### Finding the biaxial strain in the (001) plane at which HfTiSiGe (P2_1/m) reaches a target mean nearest-neighbour distance

At which biaxial strain in the (001) plane does the mean nearest-neighbour distance of HfTiSiGe (P2_1/m) come to 2.592 Å, within 0.002 Å? This question is answered here with r2SCAN calculations in VASP 6.6.1. Only the settings 0, +0.8, +1.6 and +2.4 % were available for the runs.

A first run was made at 0 % and gave 2.565 Å. Physics gives a clear hint here: stretching a crystal usually moves its atoms apart. With the value too low, the next setting to try was +1.6 %, and it produced 2.591 Å. This is close enough to the target of 2.592 Å, so the search ended after two runs.